### Matching a set band gap within crystals of three elements

One candidate at a time, the band gap of 15 crystals of three elements is calculated with PBEsol in CP2K until one comes to 1.811 eV, within 0.090 eV.

Candidates and their formation energy, from prior calculations:

```
candidate         formation energy (eV/atom)
Ca2Mn3O8 (C2/m)                      −2.3212
ZrSnO3 (P4mm)                        −2.4934
PbTiO3 (I4/mcm)                      −2.3899
HfGeO4 (Pmn2_1)                      −2.6181
Ag2HgSn (F-43m)                       0.1197
TiCrN2 (Fd-3m)                       −1.3340
LaRhSi3 (I4mm)                       −0.8658
ScAlN2 (P4/mmm)                      −1.6257
Na3SbO3 (I-43m)                      −1.4685
HfPbO3 (P4mm)                        −2.7038
WMoO5 (Pmmm)                         −2.0856
Hf3AlC (Cmcm)                        −0.6770
KNbO3 (R3m)                          −2.5934
CdPb2S3 (P-3m1)                      −0.5908
Na2PdH4 (I4/mmm)                     −0.2649
```

The choice follows a trend seen in earlier results for crystals of three elements: where the formation energy is higher, the band gap is mostly smaller.

The first candidate is PbTiO3, with a calculated band gap of 1.332 eV. The result falls short of the target. Next is a crystal with a lower formation energy, HfGeO4 (−2.6181 eV/atom), which gives 1.849 eV. It matches the target of 1.811 eV. Search complete after two runs.